This search covers 14 crystals of space group P4/mmm and targets a Young's modulus of 190.04 GPa within 6.00 GPa. The Young's modulus is calculated for each candidate in turn, with BEEF-vdW in VASP.

We start from the volume per atom of the candidates, as found in earlier calculations.

| candidate | volume per atom (Å³) |
|---|---|
| TaPt | 16.56 |
| TiAl | 16.16 |
| TaRh | 16.05 |
| TiNbAl2 | 16.49 |
| In2Rh | 22.29 |
| Pt2SeS | 17.78 |
| In2Co | 20.24 |
| Ti3Pd5 | 15.92 |
| Hf3Pd5 | 17.70 |
| TaPd | 16.57 |
| Ca6SiGeO2 | 21.40 |
| Y2Sc2O | 21.89 |
| AlGaIr2 | 14.08 |
| BaYSe2F | 27.97 |

For crystals of space group P4/mmm, earlier results suggest that the Young's modulus is mostly lower where the volume per atom is larger, and the search follows this trend.

BaYSe2F comes first, and its Young's modulus is 76.06 GPa.

Since the value falls short, we try Ca6SiGeO2, whose volume per atom is smaller at 21.40 Å³. It gives 113.87 GPa.

The result is below the target. Next is TaPd, with a smaller volume per atom of 16.57 Å³, giving 191.03 GPa.

With this result the crystal meets the target of 190.04 GPa, and we stop after three runs.